SiGeSn (P3m1): setting volume per atom by strain along [0001] under uniaxial stress

Target for SiGeSn (P3m1): volume per atom of 26.45 Å³, tolerance 0.02 Å³. The setting varied is strain along [0001] under uniaxial stress. Calculations use GFN1-xTB in tblite 0.8.0. The grid of settings is fixed at -2.4, -1.2, 0, +1.2 and +2.4 %, so every run has to use one of these.

First run at 0 % gives 26.20 Å³. Current result: too low. Because stretching a crystal usually gives it more volume, +1.2 % is the setting to try next. The run gives 26.32 Å³. The last two runs put the target at about +2.5 % on a straight line. The closest setting, +2.4 %, gives 26.44 Å³. Close enough to the target of 26.45 Å³. Search finished.